# The strain along [100] under uniaxial stress at which ZnO (P4_2/mnm) reaches a given volume per atom

At which strain along [100] under uniaxial stress does the volume per atom of ZnO (P4_2/mnm) reach 12.914 Å³, within 0.007 Å³? Calculations with PET-OMat-S in UPET answer this. Calculations are available only at the following settings: -2.25, -1.5, -0.75 and 0 %.

The search starts at 0 %, where the calculation gives 12.984 Å³.
It helps here to recall that stretching a crystal usually gives it more volume. The value obtained so far is too high, so the next run uses -1.5 %, on the side this indicates, and yields 12.928 Å³.
This is closer, but not yet close enough. Going further in the same direction, to -2.25 %, we obtain 12.895 Å³.
Neither -2.25 % nor -1.5 % gives a result within the tolerance, although the target of 12.914 Å³ lies between them and they are neighbours among the available settings. Of the two, -1.5 % is closer, at 12.928 Å³. Drawing a straight line between the two results, one reaches the target at about -1.82 %.

It is useful to see the whole sequence at once, and the table below gives each run in the order in which it was made.

```
strain (%)  volume per atom (Å³)
0                         12.984
-1.5                      12.928
-2.25                     12.895
```